## Which of the crystals that contain sulfur has the minimum direct gap we are after

The question was which of 13 crystals that contain sulfur has a minimum direct gap of 1.5 eV, within 0.1 eV. I calculated the minimum direct gap one candidate at a time with WC in FLEUR MaX-R8.1. The crystal structures were relaxed with r2SCAN before these calculations.

Below is the mean atomic mass of each candidate, which was known beforehand.

| candidate | structure | mean atomic mass (u) |
|---|---|---|
| Cd5HgS6 | P3m1 | 80 |
| AlCuS2 | P6_3/mmc | 39 |
| Mg2SeS | I-42d | 40 |
| Zn2Cd2Te2SeS | Pmm2 | 90 |
| SnS | Pnma | 75 |
| Lu2BeP2S | P-6m2 | 75 |
| LiTaS2 | P6_3/mmc | 63 |
| TlBiS2 | R-3m | 119 |
| PbS | P6_3/mmc | 120 |
| Pb2SeS | P4/nmm | 131 |
| NaLuS2 | R-3m | 66 |
| Zn2SeS | P-4m2 | 60 |
| NbInCS | R3m | 63 |

To choose, I relied on what earlier results show for crystals that contain sulfur: where the mean atomic mass is higher, the minimum direct gap is mostly smaller.

The first candidate was NbInCS, and its minimum direct gap came out as 0.7 eV.

Too low, so I picked AlCuS2, whose mean atomic mass of 39 u is lower. Its result was 1.5 eV.

That matches the target of 1.5 eV, so the search among the crystals ended here after two runs.